I wanted to find the strain along [001] under uniaxial stress at which Lu2TaNbO8 (Immm) has a density of 8.17 g/cm³ (tolerance 0.01 g/cm³), so I ran VASP 6.6.1 with r2SCAN at several settings. Of all the settings, only -1.2, 0, +1.2 and +2.4 % are open to me for runs.

At 0 %, the first result was 8.09 g/cm³.

The last result was too low, and since stretching a crystal usually lowers its density, -1.2 % was the sensible next setting. That run gave 8.17 g/cm³. That falls within the tolerance, so I did not need further runs. It took two runs in all.